**The share of Ge replaced by Si at which HfRhGe (P-62m) attains a given lattice parameter a**

Calculations with PBEsol in GPAW serve to find the share of Ge replaced by Si at which the lattice parameter a of HfRhGe (P-62m) equals 6.443 Å within 0.006 Å. Runs could be performed at 0, 33.3, 66.7 and 100 % and at no other settings.

The initial run at 33.3 % yields 6.505 Å. The value is too high, but one run cannot show the direction. A second run at 100 % gives 6.440 Å. This lies within the tolerance, and the search ends after two runs. An interpolation between the runs places exactly 6.443 Å at about 96.9 %.